For Sc2AlInN4 (R3m), the task is to find the biaxial strain in the (0001) plane at which the minimum direct gap comes to 1.57 eV, give or take 0.01 eV. The runs were done with PBEsol in VASP. Keep in mind that we can only run the calculations at 0, +0.5, +1 and +1.5 %, so the answer has to be one of those settings.

I started at 0 %, which gives 1.53 eV. Starting at an extreme setting has a useful consequence here: the value was too low, so every remaining candidate lies on the same side. The next run used +1 % and returned 1.61 eV. A straight line through the last two runs reaches the target at about +0.50 %. The nearest setting available is +0.5 %, which gives 1.57 eV. That is within the tolerance, so the search stops here.